### Searching crystals of two elements for a target volume per atom

In this example we had 13 crystals of two elements and wanted to find one with a volume per atom of 24.0 Å³, within 1.0 Å³. We calculated the volume per atom with PBE in VASP, one candidate at a time.

To guide the search, we used the mean atomic mass, which was already known for all candidates. The table below gives it.

| candidate | structure | mean atomic mass (u) |
|---|---|---|
| Mg3As2 | Pm-3m | 44.55 |
| TaBr5 | I4/m | 96.75 |
| CsIr2 | I4/mmm | 172.45 |
| Cu3Mo | Cu3Au type | 71.65 |
| KBr | Pmmn | 59.50 |
| Sn3C | P6_3/mmc | 92.04 |
| TaBr5 | R-3m | 96.75 |
| Bi2Br3 | R-3c | 131.53 |
| Cu3O2 | Pm-3m | 44.53 |
| ScAl4 | P6_3/mmc | 30.58 |
| CsCu6 | Pm-3m | 73.46 |
| Na3Sb | Im-3m | 47.68 |
| AuI3 | ReO3 type | 144.42 |

Among crystals of two elements, a higher mean atomic mass had mostly gone together with a larger volume per atom in earlier results. This pattern helped us decide which candidate to try.

1. Our first calculation was for CsCu6, which gave 27.2 Å³.
2. The result was above the target. We therefore picked KBr, with a lower mean atomic mass of 59.50 u, and got 38.0 Å³.
3. Here the rule of thumb failed: the result for KBr was further from the target than before. Other things besides the mean atomic mass played a part, so we went on. We were above the target. Following the rule of thumb, we tried ScAl4, whose mean atomic mass of 30.58 u is lower. The result was 18.2 Å³.
4. A straight line through the last two results gave about 39.05 u for the mean atomic mass we needed. The closest candidate still available was Cu3O2, at 44.53 u, and it gave 11.6 Å³.
5. Against the rule of thumb, Cu3O2 took us further from the target. This showed that the mean atomic mass alone did not decide the result, and the search went on. Since the value was too low, the next candidate needed a higher mean atomic mass. We took Na3Sb (47.68 u), which gave 30.6 Å³.
6. Since the value was too high, the next candidate needed a lower mean atomic mass. We took Mg3As2 (44.55 u), which gave 23.8 Å³.

The value lay within the tolerance, so this crystal was the one, and the search was complete after six runs.